Here the target is a band gap of 3.156 eV, within 0.200 eV. There are 15 crystals that contain aluminium to choose from. We work through them one at a time with PW91 in FLEUR. The calculations used structures already relaxed with a different method, PBEsol. The mean atomic mass of each candidate is known in advance. Here it is.

| candidate | structure | mean atomic mass (u) |
|---|---|---|
| Al2O3 | R-3c | 20 |
| LuAlN2 | P4/mmm | 57 |
| GaAlN2 | Pmc2_1 | 31 |
| AlBSb2 | P3m1 | 70 |
| YAlO3 | Imma | 33 |
| TaNbAl6 | P4/mmm | 54 |
| Sc4AlN5 | R-3m | 28 |
| AlBN2 | P-4m2 | 16 |
| AlCu6Pb | Pmm2 | 77 |
| Al5CuWMo | P4/mmm | 60 |
| Al2Cu | Immm | 39 |
| ScAlN2 | C2/m | 25 |
| Al2CdS4 | I-4 | 42 |
| AlBAs2 | P-4m2 | 47 |
| AlAs | rock salt | 51 |

We use a rule from earlier results for crystals that contain aluminium. A higher mean atomic mass usually comes with a smaller band gap. This guides the choice.

AlCu6Pb comes first. Its band gap is 0.000 eV.

Too low. The next candidate should have a lower mean atomic mass. We take AlBAs2 (47 u), which gives 0.674 eV.

The result is below the target. We move to ScAlN2, with a lower mean atomic mass of 25 u. Its result is 0.773 eV.

That is too low. So we pick a crystal with a lower mean atomic mass: AlBN2, whose mean atomic mass is 16 u. It gives 3.105 eV.

This crystal meets the target of 3.156 eV. The search is complete.